### The work function of films that contain magnesium: a targeted search

The aim is to find, among 15 films that contain magnesium, a crystal whose work function is 5.7 eV to within 0.1 eV. Candidates were calculated one after another using PBEsol in GPAW 26.7.0.

Earlier calculations provide the mean nearest-neighbour distance for every candidate, as given in the following table.

```json
[
  {"candidate": "CaMg2Cd3Au6(110)", "crystal structure": "–", "film": "7 Å, Mg at the surface", "mean nearest-neighbour distance (Å)": 2.85},
  {"candidate": "LaCeMg2(110)", "crystal structure": "Heusler", "film": "5.4 Å", "mean nearest-neighbour distance (Å)": 3.17},
  {"candidate": "BaMg2Pb2(100)", "crystal structure": "P4/nmm", "film": "4.9 Å", "mean nearest-neighbour distance (Å)": 3.05},
  {"candidate": "MgCuSn(110)", "crystal structure": "half-Heusler", "film": "4.4 Å", "mean nearest-neighbour distance (Å)": 2.60},
  {"candidate": "MgZn2CdO4(010)", "crystal structure": "Amm2", "film": "3.9 Å", "mean nearest-neighbour distance (Å)": 1.94},
  {"candidate": "MgPb(100)", "crystal structure": "C2/m", "film": "16.4 Å", "mean nearest-neighbour distance (Å)": 3.12},
  {"candidate": "Li5Mg(10-10)", "crystal structure": "P-62m", "film": "4.6 Å", "mean nearest-neighbour distance (Å)": 2.98},
  {"candidate": "MgAu(110)", "crystal structure": "CsCl type", "film": "11.5 Å", "mean nearest-neighbour distance (Å)": 2.79},
  {"candidate": "LiMgPdSn(110)", "crystal structure": "F-43m", "film": "9.1 Å", "mean nearest-neighbour distance (Å)": 2.71},
  {"candidate": "Li2Mg3Au(10-10)", "crystal structure": "P-3m1", "film": "4.0 Å", "mean nearest-neighbour distance (Å)": 2.79},
  {"candidate": "MgGeSb2(11-20)", "crystal structure": "P3m1", "film": "6.6 Å", "mean nearest-neighbour distance (Å)": 2.65},
  {"candidate": "Sr2Mg(10-10)", "crystal structure": "–", "film": "11 Å, Mg at the surface", "mean nearest-neighbour distance (Å)": 3.67},
  {"candidate": "MgZn2O3(001)", "crystal structure": "Immm", "film": "4.5 Å", "mean nearest-neighbour distance (Å)": 2.08},
  {"candidate": "Ca6Mg4N5(11-20)", "crystal structure": "–", "film": "9 Å, Mg at the surface", "mean nearest-neighbour distance (Å)": 2.15},
  {"candidate": "BaMgGe(100)", "crystal structure": "P4/nmm", "film": "6.9 Å", "mean nearest-neighbour distance (Å)": 2.94}
]
```

The selection is guided by earlier results for films that contain magnesium: in these, a larger mean nearest-neighbour distance mostly goes with a smaller work function. A first calculation on Li5Mg(10-10) yields 3.0 eV. As the result falls short of the target, the search moves to a smaller mean nearest-neighbour distance. The next candidate, MgZn2CdO4(010) (1.94 Å), yields 5.7 eV. This is the crystal that was looked for, and the search concludes after two runs.